Among 15 crystals that contain titanium, a crystal with a density of 3.102 g/cm³ is sought, with a tolerance of 0.200 g/cm³. Each candidate is calculated in turn, using HSE06 in VASP 6.6.1.

Each candidate's mean atomic mass is already available. The values are given below.

\begin{tabular}{lrr}
\hline
candidate & structure & mean atomic mass (u) \\
\hline
ZrHf2TiO8 & C2/m & 52.01 \\
Ti2SiGeO8 & I-4m2 & 27.04 \\
Zr2HfTiO8 & C222 & 44.73 \\
TiIrSb & half-Heusler & 120.62 \\
TiSi2 & I4/mmm & 34.68 \\
Sr2TiO4 & I4/mmm & 41.01 \\
TiPdSn & half-Heusler & 91.00 \\
BaTiO3 & cubic perovskite & 46.64 \\
ZrTi2GeO8 & Cmmm & 32.30 \\
HfTiO4 & I-4m2 & 48.39 \\
Ba2HfTiO6 & Fm-3m & 59.70 \\
Li8TiSnO8 & Amm2 & 19.45 \\
TiSiO4 & I-4m2 & 23.32 \\
TiNiGe & half-Heusler & 59.73 \\
Sr2HfTiO6 & I4/m & 49.76 \\
\hline
\end{tabular}

Among crystals that contain titanium, a higher mean atomic mass mostly goes with a higher density, as earlier results show. The search uses this to choose the next candidate.

The first candidate is TiIrSb. Its density comes out as 10.559 g/cm³.

Since the result is too high, Li8TiSnO8 is chosen next for its lower mean atomic mass of 19.45 u. It yields 3.174 g/cm³.

This value is within the tolerance. The search thus ends after two runs with this crystal.